The band gap of AlGa2As3 (I-4m2) as a function of the strain along [110] under uniaxial stress

At which strain along [110] under uniaxial stress does the band gap of AlGa2As3 (I-4m2) come to 0.51 eV, within 0.01 eV? This question is answered here with PBEsol calculations in GPAW with local orbitals. These calculations start from crystal structures which had been relaxed with PBE beforehand. Only the settings 0, +1, +2 and +3 % were available for the runs.

A first run was made at +2 % and gave 0.49 eV.

This is too low, and one run alone does not show which way to go, so a second run was made at +1 %, which gives 0.55 eV.

Neither +1 % nor +2 % meets the tolerance, although the target of 0.51 eV lies between their results and the two settings are neighbours. The closest result is 0.49 eV, from +2 %. Drawing a straight line between both results gives about +1.7 % for the target.